The task in this entry is to find the pressure at which the lattice parameter c of TaCrC2 (P-6m2) comes to 4.2284 Å, with a tolerance of 0.0040 Å. I use CHGNet 0.3.0 in the chgnet package. For this question I am restricted to runs at 0, 5, 10 and 20 GPa.

The run at 0 GPa comes first and gives 4.2725 Å.

Because pressure usually shortens the lattice parameters, a value that is too high tells me which side to search. I choose 10 GPa and obtain 4.2305 Å.

This meets the target of 4.2284 Å within the tolerance, so no further run is needed.